Task: find which of 14 point defects in crystals that contain gallium had a maximum gap near the Fermi level of 1.583 eV, within 0.050 eV. The maximum gap near the Fermi level was calculated with PBE in VASP, one candidate at a time. Known from previous calculations, the distance to the site's neighbours of the candidates was as follows.

| candidate | crystal structure | defect | mean distance to neighbours (Å) |
|---|---|---|---|
| Ga4As3P | P3m1 | In-doped, cell of 32 atoms | 2.58 |
| Al2Ga2GeO8 | C2/m | N-doped, cell of 26 atoms | 1.85 |
| Al5GaAs6 | Cm | S-doped, cell of 36 atoms | 2.49 |
| AlGaPN | R3m | Sn-doped, cell of 28 atoms | 2.34 |
| Al4GaInN6 | P3m1 | Zn-doped, cell of 36 atoms | 2.06 |
| ScGaN2 | R-3m | Zn-doped, +1% biaxial strain in the (0001) plane, cell of 28 atoms | 2.25 |
| GaAlN2 | P-4m2 | 6.25% Si | 2.28 |
| GaInP2 | R3m | 25% Zn | 2.41 |
| Ga2InN3 | Cmc2_1 | 12.5% Si | 1.81 |
| GaAlAs2 | P3m1 | Si-doped, cell of 36 atoms | 2.44 |
| Al3GaSb2P2 | P-4m2 | S-doped, cell of 32 atoms | 2.49 |
| Ga2CdSe4 | I-4 | 25% Si, −0.5% biaxial strain in the (001) plane | 2.34 |
| AlGaIn2N4 | I-4 | Si-doped, cell of 32 atoms | 1.80 |
| AlGa4As2P3 | Imm2 | 12.5% Ge | 2.47 |

Among point defects in crystals that contain gallium, a larger distance to the site's neighbours had mostly gone with a smaller maximum gap near the Fermi level in earlier results. The search was steered by this. The search began with S-doped Al3GaSb2P2. Result: 0.558 eV. Result too low. Moved to a smaller distance to the site's neighbours with N-doped Al2Ga2GeO8 (1.85 Å): 1.556 eV. Its result lay within the tolerance, so this was the crystal looked for. The search ended after two runs.